# Finding the biaxial strain in the (001) plane at which TlCu2Te2 (I4/mmm) has the desired density

This search concerns TlCu2Te2 (I4/mmm): which biaxial strain in the (001) plane brings its density to 7.804 g/cm³, within 0.005 g/cm³? Each run is a calculation with PET-MAD-S 1.6 in UPET. Runs may be made at -0.5, 0, +0.5 and +1 %. No other settings are possible.

The first run, at 0 %, gives 7.865 g/cm³. As stretching a crystal usually lowers its density, and the present result is too high, the setting +1 % lies on the appropriate side. Its run gives 7.801 g/cm³. Since this is within the tolerance, the search is closed, having taken two runs in total. Interpolating between the runs gives about +0.953 % for a value of exactly 7.804 g/cm³.